**Finding the pressure that gives Nb3Si (Pm-3n) a desired mean nearest-neighbour distance**

Using VASP with PBEsol, we looked for the pressure at which Nb3Si (Pm-3n) attains a mean nearest-neighbour distance of 2.575 Å, accepting results within 0.002 Å. Runs are available at 0, 2, 4, 6 and 8 GPa and at no other settings.

A first run at 0 GPa returns 2.603 Å.
The value so far is too high. Since pressure usually brings the atoms closer together, the next run moved to 4 GPa, which gave 2.586 Å.
From a straight line through the last pair of results, the target should be reached near 6.6 GPa. The nearest setting available to us is 6 GPa, and it yields 2.578 Å.
The direction was right, but the step was too small. A run at 8 GPa gives 2.570 Å.
No available setting meets the tolerance. The target of 2.575 Å lies between the results for the neighbouring settings 6 GPa and 8 GPa, but neither is close enough. The nearer of the two is 6 GPa, at 2.578 Å, and a straight line between the two results reaches the target at about 6.7 GPa.